## Screening crystals that contain sulfur for a given density

The question is which of 9 crystals that contain sulfur has a density within 0.10 g/cm³ of 7.52 g/cm³. Calculations with LDA in SIESTA are made for one candidate after another.

The mean atomic mass of each candidate is already known and listed below.

| candidate | structure | mean atomic mass (u) |
|---|---|---|
| ZrSn2S6 | C2/m | 58 |
| Tl8TeSe4S3 | P3m1 | 136 |
| TlCo2S2 | I4/mmm | 77 |
| Ta2WMoS8 | Cm | 75 |
| ZrHf2TiS8 | P2/m | 63 |
| GaInTeS | Pmn2_1 | 86 |
| LiAuS2 | Pnnm | 67 |
| ZrSnSe3S | P3m1 | 80 |
| NbVS4 | P-6m2 | 45 |

Among crystals that contain sulfur, a higher mean atomic mass mostly goes with a higher density, as earlier results show. The search uses this to choose the next candidate.

1. The search starts with Ta2WMoS8, which gives 7.15 g/cm³.
2. Since the result is too low, ZrSnSe3S is chosen next for its higher mean atomic mass of 80 u. It yields 5.57 g/cm³.
3. The rule of thumb fails for ZrSnSe3S, whose result moved away from the target. The mean atomic mass does not determine everything. Being below the target, this calls for a candidate with a higher mean atomic mass. Tl8TeSe4S3, at 136 u, gives 7.57 g/cm³.

This value is within the tolerance. The search thus ends after three runs with this crystal.